# A worked example: setting the volume per atom of Zn2CdS3 (P3m1) through the biaxial strain in the (0001) plane

This section shows how the biaxial strain in the (0001) plane needed for a volume per atom of 22.626 Å³ in Zn2CdS3 (P3m1) can be found by calculation. We accept a deviation of 0.050 Å³ and use PET-OMat-S in UPET. It should be kept in mind that runs are possible at -1.6, -0.8, 0, +0.8 and +1.6 % and at no other settings.

Our starting point is -0.8 %, which gives 21.867 Å³. The value so far is too low. We know that stretching a crystal usually gives it more volume, so the next setting to try is 0 %. It gives 22.104 Å³. A straight line through the last two results reaches the target at about +1.76 %. The nearest available setting is +1.6 %, which gives 22.594 Å³. The value agrees with the target of 22.626 Å³ within the tolerance, which concludes the search after three runs.